Which share of Ca replaced by Mg yields an electronic permittivity of 4.751 (within 0.010) for Ca4LiB3N6 (Im-3m)? We answer with PBEsol calculations in the unnamed plane-wave code. Only 0, 25, 50 and 75 % are available as settings for the runs.

A first run at 25 % returns 4.609.

That is too low, and one run does not show which way to go, so we try 75 %. It gives 4.750. This matches the target 4.751 within the tolerance, so no further run is needed. The search uses two runs.